Search among 9 crystals that contain cadmium for one with an elastic constant C11 of 138.62 GPa, with a tolerance of 4.00 GPa. The elastic constant C11 of each candidate is calculated in turn, with PBEsol in VASP 6.6.1. Earlier calculations already give the formation energy of every candidate, listed below.

```json
[
  {"candidate": "Mg2ZnCdS4", "structure": "P3m1", "formation energy (eV/atom)": -1.0494},
  {"candidate": "Zn3CdSiSnO8", "structure": "R3m", "formation energy (eV/atom)": -1.6541},
  {"candidate": "Cd3HgTe2Se2", "structure": "P3m1", "formation energy (eV/atom)": -0.3795},
  {"candidate": "NaCd", "structure": "CsCl type", "formation energy (eV/atom)": -0.0035},
  {"candidate": "CdO", "structure": "wurtzite", "formation energy (eV/atom)": -1.0235},
  {"candidate": "GaInCdTe4", "structure": "I-4", "formation energy (eV/atom)": -0.3240},
  {"candidate": "Cd2Hg2SeS3", "structure": "P3m1", "formation energy (eV/atom)": -0.3791},
  {"candidate": "Zn3CdSeS3", "structure": "R3m", "formation energy (eV/atom)": -0.7135},
  {"candidate": "ScCdPS", "structure": "R3m", "formation energy (eV/atom)": -0.8097}
]
```

Among crystals that contain cadmium, a higher formation energy has mostly gone with a lower elastic constant C11 in earlier results, so the choice is made with that in mind. The search starts with NaCd, whose elastic constant C11 comes out at 19.01 GPa. The result lies below the target, so the search moves to a lower formation energy. CdO, at -1.0235 eV/atom, gives 137.08 GPa. Found it. This crystal meets the tolerance after two runs.